Finding the pressure that gives La2MgTiO6 (P2_1/c) a chosen mean nearest-neighbour distance

This search looks for the pressure at which the mean nearest-neighbour distance of La2MgTiO6 (P2_1/c) equals 2.036 Å, to within 0.002 Å. All runs are done with CHGNet 0.3.0 in the chgnet package. A run can be set up at 0, 3, 6, 9 and 12 GPa, but not at any other setting.

A first run at 0 GPa gives 2.079 Å. The current result is too high, and pressure usually brings the atoms closer together. The search therefore continues with 3 GPa, which gives 2.067 Å. A straight line through the last two runs reaches the target at about 10.8 GPa. The nearest available setting is 12 GPa, which gives 2.037 Å. This is within the tolerance. The search is complete.